We search 8 films that contain nitrogen for one with a work function of 3.523 eV, within 0.040 eV, and calculate each candidate in turn with r2SCAN in the unnamed code.

Earlier calculations give the mean nearest-neighbour distance for every candidate, as the following table shows.

```
candidate         crystal structure    film  mean nearest-neighbour distance (Å)
Hf2NbVN4(010)                    Cm   7.8 Å                                 2.06
ThN(001)                  rock salt  12.8 Å                                 2.51
HfTiNbN3(11-20)                P3m1   7.7 Å                                 2.05
Hf2Ti2C3N(11-20)               R-3m   4.7 Å                                 2.14
Ta2CN(110)                   Cmc2_1  12.4 Å                                 2.17
VMoN2(11-20)                  P-6m2   4.2 Å                                 1.99
HfN(10-10)                NiAs type  13.5 Å                                 2.23
Hf2TiN3(100)                 P2_1/m   5.4 Å                                 2.01
```

We choose candidates using a trend from earlier results for films that contain nitrogen: where the mean nearest-neighbour distance is larger, the work function is mostly smaller.

1. We begin with Hf2TiN3(100) and obtain a work function of 3.894 eV.
2. We need a lower result, so we take Hf2NbVN4(010), with a larger mean nearest-neighbour distance of 2.06 Å. The calculation gives 3.546 eV.

This is the crystal we look for, and no further candidates are needed.